We look for a crystal with an electron affinity of 4.22 eV, give or take 0.03 eV, among 9 sheets that contain tellurium. The electron affinity is computed for one candidate after another, with LDA in SIESTA 5.4.2. We took structures that had already been relaxed with rev-vdW-DF2. For each candidate, the band gap from earlier calculations is as follows.

\begin{tabular}{lrr}
\hline
candidate & form & band gap (eV) \\
\hline
WTe2 & 2 layers & 1.05 \\
GeBi2Te4 & single layer & 1.00 \\
SnSb2Te4 & 2 layers & 0.36 \\
GaBi2SbTe6 & single layer & 0.26 \\
MoTe2 & 3 layers & 0.84 \\
GeSnSb4Te8 & 2 layers & 0.38 \\
WMoTe4 & 2 layers & 1.03 \\
W2Te3Se & 2 layers & 0.96 \\
WTeSe & single layer & 1.21 \\
\hline
\end{tabular}

In earlier results for sheets that contain tellurium, the ones whose band gap is larger mostly have an electron affinity that is smaller, so the band gap is a useful guide here.

We start with WTeSe, which gives an electron affinity of 3.92 eV. That is too low, so a crystal with a smaller band gap is next: W2Te3Se, whose band gap is 0.96 eV. It gives 3.85 eV. With W2Te3Se, the result went the wrong way despite the rule of thumb. The band gap is not the whole story, but we continue. Since the value is too low, the next crystal needs a smaller band gap. MoTe2 has a band gap of 0.84 eV. Its calculated value is 4.20 eV. This is the crystal we were looking for, so the search stops here.